# Going through crystals that contain copper to hit a chosen mean nearest-neighbour distance

The question is which of 12 crystals that contain copper reaches a mean nearest-neighbour distance of 2.45 Å, give or take 0.03 Å. Each candidate gets its own LDA calculation in CP2K. What we do know up front is the mean atomic mass of every candidate:

| candidate | mean atomic mass (u) |
|---|---|
| CuCl (wurtzite) | 49.5 |
| AlInCu2O4 (R-3m) | 41.6 |
| NiCu4AgSn2 (Pm) | 82.3 |
| Mg2ZnCuO4 (Pmmm) | 30.2 |
| NiCu2Ag3Sn2 (Pmm2) | 93.4 |
| InCuSnO4 (Imma) | 51.6 |
| CuSbSe2 (P3m1) | 85.8 |
| NiCu2Ag3Bi2 (R3m) | 115.9 |
| Y2ScCu3O6 (C2/m) | 42.5 |
| ZnCo3NiCu3 (P-6m2) | 61.4 |
| CuPSe (Pnma) | 57.8 |
| CoCuSb4 (Fdd2) | 101.6 |

In crystals that contain copper, the trend from earlier results is that the mean nearest-neighbour distance is mostly larger where the mean atomic mass is higher. We'll let that guide the choice.

The first candidate is NiCu2Ag3Sn2, which gives 2.68 Å.

Since the result is above the target, we pick ZnCo3NiCu3 with its lower mean atomic mass of 61.4 u. That gives 2.44 Å.

That's within the tolerance of the target, so we have found our crystal.